We want the thickness of a film with (110) faces at which ZnSe (zinc blende) has an electron affinity of 3.947 eV, give or take 0.010 eV. The runs below use PBEsol in Quantum ESPRESSO 7.5. You can't pick an arbitrary value here. Runs are possible only at 6, 8, 10 and 12 Å.

Starting at 10 Å, the run gives 3.868 eV. Too low, but a single run doesn't show the trend. A second run at 6 Å gives 3.730 eV. The result moved away from the target, so I went the other way, to 12 Å, which gives 3.949 eV. That meets the target within the tolerance, and the search ends here.

Below is a summary of every calculation mentioned above, listed in the order it was done.

```
thickness (Å)  electron affinity (eV)
10                              3.868
6                               3.730
12                              3.949
```